Finding the right pressure for a chosen Fermi velocity in Sn (I4_1/amd)

We want the pressure at which Sn (I4_1/amd) has a Fermi velocity of 13.41 ×10⁵ m/s, to within 0.05 ×10⁵ m/s, and we find it with PBEsol calculations in VASP. The choice is limited to the settings that can actually be calculated, namely 0, 2, 4, 6 and 8 GPa.

The first run, at 0 GPa, gives 12.85 ×10⁵ m/s. The opening run sat at one end of the range of settings, and its value was too low. With only one direction left to explore, we move to 2 GPa, which produces 13.17 ×10⁵ m/s. A linear estimate from the last two runs points to about 3.5 GPa. The nearest setting we can use is 4 GPa, and it gives 13.42 ×10⁵ m/s. With this result inside the tolerance, the search is complete after three runs.